Calculations with vdW-DF-cx in SIESTA 5.4.2 are used to find at which pressure the density of Zn2Cd3Sn3O8 (P4mm) comes to 6.984 g/cm³, within 0.050 g/cm³. Only the settings 0, 1, 2, 3 and 4 GPa can be used.

The search begins at 3 GPa, which gives 7.137 g/cm³.
So far the value is too high. We know that pressure raises the density. The search therefore moves to 1 GPa and obtains 6.733 g/cm³.
Drawing a straight line through the last two results gives about 2.2 GPa. At 2 GPa, the nearest setting, the result is 6.993 g/cm³.
The result meets the target of 6.984 g/cm³ within the tolerance. The search ends after three runs.

Table of all runs, in the order carried out:

| pressure (GPa) | density (g/cm³) |
|---|---|
| 3 | 7.137 |
| 1 | 6.733 |
| 2 | 6.993 |